Using r2SCAN in VASP, I searched for the share of Nb replaced by V at which the distance to the site's neighbours of TaNbC (P3m1) equals 2.1123 Å, within a tolerance of 0.0050 Å. The calculations can only be carried out at 0, 11.11, 16.67 and 25 %, so the answer is limited to these settings.

I began at 0 %, which gave 2.2019 Å.

With the extreme setting of the first run giving too high a result, every remaining candidate lay on a single side of it. Of these, 11.11 % was tried next, and the calculation returned 2.1118 Å. With this result the target is met within the tolerance, after two runs.